Among 12 crystals of three elements, we searched for one with a minimum direct gap of 2.64 eV, within 0.08 eV, calculating the minimum direct gap with PBEsol in GPAW 26.7.0 with local orbitals for one candidate at a time. The crystal structures had been relaxed with r2SCAN before these calculations.

For all candidates, the mean atomic mass was available beforehand and is listed below.

| candidate | structure | mean atomic mass (u) |
|---|---|---|
| K2PtF4 | P4/mmm | 50 |
| Si5Ge6Sn | Cm | 58 |
| SiGe3O8 | C2/m | 31 |
| Ca2ZnO3 | P-6m2 | 32 |
| BaTiO3 | I4/m | 47 |
| WTeO6 | Cmmm | 51 |
| Ge6TeSe5 | Cm | 80 |
| BaSiF6 | R-3m | 35 |
| BaMoS4 | I4_1/a | 60 |
| SrBi2O6 | P-31m | 67 |
| ZnPbS2 | P3m1 | 84 |
| ZrHfS4 | I-4m2 | 66 |

The selection relied on a trend observed earlier for crystals of three elements: where the mean atomic mass was higher, the minimum direct gap was mostly smaller. The first candidate was ZnPbS2, with a calculated minimum direct gap of 1.59 eV. The result fell short of the target, so a candidate with a lower mean atomic mass was calculated next. For Ge6TeSe5, with 80 u, the result was 0.54 eV. Against the expected tendency, Ge6TeSe5 gave a value further from the target. The mean atomic mass was therefore not the only factor, and the search went on. To raise the result, we selected BaMoS4, whose mean atomic mass of 60 u was lower, and obtained 1.05 eV. As the result was too low, BaTiO3 followed, with a lower mean atomic mass of 47 u. It gave 2.59 eV. The search among crystals ended here, as this candidate matched the target within the tolerance.